# Searching crystals that contain lithium for a target effective hole mass

Using VASP at the PBEsol level, we looked for a crystal among 11 crystals that contain lithium whose effective hole mass is 0.671 mₑ, within 0.060 mₑ, one calculation at a time.

Earlier calculations give the minimum direct gap of each candidate:

| candidate | minimum direct gap (eV) |
|---|---|
| LiAgBrCl (P3m1) | 2.1 |
| LiIn3P2Te2 (P-4m2) | 0.7 |
| LiAu7O4 (C2/m) | 0.4 |
| KNa4LiSb2 (R-3m) | 0.5 |
| KLiTe (P6_3/mmc) | 2.4 |
| LiBiTeSe (Pmn2_1) | 1.0 |
| Li2TaBiO6 (R3) | 1.8 |
| LiGa2AgS4 (I-42m) | 1.5 |
| CaLiSiHO4 (P2_1) | 5.2 |
| Cs2KLiCl4 (P4mm) | 4.1 |
| Li3Sb (Fm-3m) | 2.5 |

For crystals that contain lithium, earlier results show that a larger minimum direct gap mostly goes with a larger effective hole mass. The choice of candidate follows this. First up is LiAu7O4: its effective hole mass comes out at 0.243 mₑ. Since the value falls short, we chose LiGa2AgS4, with a larger minimum direct gap of 1.5 eV, and obtained 0.832 mₑ. A linear estimate from the last two points suggests a minimum direct gap near 1.2 eV. The closest remaining candidate is LiBiTeSe, at 1.0 eV, giving 0.585 mₑ. The closest result was 0.585 mₑ, obtained for LiBiTeSe. That is not close enough, as the results and the guiding rule indicate a minimum direct gap between 1.0 eV and 1.5 eV, and no candidate left untried lies in that range. The search therefore closes without a result.